Selection by density of states near the Fermi level from crystals that contain calcium

Which of 12 crystals that contain calcium has a density of states near the Fermi level of 0.35 states/eV per atom, within 0.02 states/eV per atom? Density of states near the Fermi level is calculated for one candidate at a time with PBE in VASP. Table: mean nearest-neighbour distance per candidate, from earlier calculations.

```
candidate          structure  mean nearest-neighbour distance (Å)
Ca2VMnO6              P4/mmm                                 2.03
CaLa2CdAg4            P4/mmm                                 3.19
CaFe2PbO6             P4/mmm                                 2.06
CaAlCuAs2               Pmmm                                 2.65
Ca2TiCrO6             P4/mmm                                 2.06
CaMn2O3                 Cmmm                                 2.03
CaTaO3      cubic perovskite                                 2.18
Ca2TiMoO6             P4/mmm                                 2.09
CaRu2P2               I4/mmm                                 2.50
CaGa                    Cmcm                                 2.93
CaIn               CsCl type                                 3.35
Ca2SbPSe6              Fm-3m                                 2.70
```

Among crystals that contain calcium, a larger mean nearest-neighbour distance has mostly gone with a higher density of states near the Fermi level in earlier results, and the search uses this.

First calculated: Ca2SbPSe6, with a density of states near the Fermi level of 0.66 states/eV per atom. Above target. A candidate with a smaller mean nearest-neighbour distance is taken: Ca2VMnO6, mean nearest-neighbour distance = 2.03 Å, giving 0.21 states/eV per atom. Linear estimate from the last two results: mean nearest-neighbour distance ≈ 2.24 Å. Nearest remaining candidate: CaTaO3 (2.18 Å), result 0.24 states/eV per atom. A straight line through the last two results puts the target at a mean nearest-neighbour distance of about 2.73 Å. Of the candidates left, CaAlCuAs2 comes nearest, at 2.65 Å, and it gives 0.36 states/eV per atom. This crystal fits the search, which ends after four runs.